Which of these 13 crystals of the CsCl type has an elastic constant C44 of 56.8 GPa, within 4.0 GPa? We calculate the elastic constant C44 with PET-OMat-S in UPET 0.3.1, one candidate at a time.

The table below lists the mean nearest-neighbour distance of each candidate, taken from earlier calculations.

| candidate | mean nearest-neighbour distance (Å) |
|---|---|
| MgPd | 2.76 |
| NiCu | 2.44 |
| ZnNi | 2.50 |
| ScAg | 2.98 |
| CaAg | 3.22 |
| CoCu | 2.45 |
| MnRu | 2.59 |
| TiPt | 2.75 |
| LiAu | 2.71 |
| ScCo | 2.70 |
| ScCu | 2.81 |
| MnCo | 2.47 |
| ThBi | 3.42 |

Earlier results for crystals of the CsCl type show that those with a larger mean nearest-neighbour distance mostly have a lower elastic constant C44. We use this to guide the choice.

1. The first candidate is CaAg, and its elastic constant C44 comes out as 17.5 GPa.
2. We fell short, so next comes ScAg, whose mean nearest-neighbour distance of 2.98 Å is smaller. Its result is 40.8 GPa.
3. The linear estimate gives a mean nearest-neighbour distance of about 2.82 Å. The nearest candidate left is ScCu, whose mean nearest-neighbour distance is 2.81 Å, and its result is 48.7 GPa.
4. Fitting a straight line through the last two points, we aim for a mean nearest-neighbour distance of about 2.64 Å. That leads us to MnRu (2.59 Å), which gives 143.4 GPa.
5. Drawing a straight line through the two latest results, we expect the target at a mean nearest-neighbour distance of about 2.79 Å. We take MgPd, at 2.76 Å, and obtain 57.6 GPa.

That is within the tolerance, so this crystal is the one we wanted.